# Control of the mean nearest-neighbour distance of TaNbN2 (P3m1) through the pressure

This section finds the pressure that gives TaNbN2 (P3m1) a mean nearest-neighbour distance of 1.95 Å, within 0.01 Å. All runs used PET-OMat-S as implemented in UPET 0.3.1. Only 0, 5, 10 and 20 GPa are available as settings for the runs.

A first calculation at 0 GPa yields 2.00 Å. The current result is too high. Because pressure usually brings the atoms closer together, the search moved to 10 GPa, which gave 1.97 Å. A straight line through the last two runs points to about 16.7 GPa. The run at 20 GPa, the nearest setting, gives 1.95 Å. This meets the target within the tolerance. The search required three runs.

We list the runs in the table below. They appear in the order in which they were made.

```
pressure (GPa),mean nearest-neighbour distance (Å)
0,2.00
10,1.97
20,1.95
```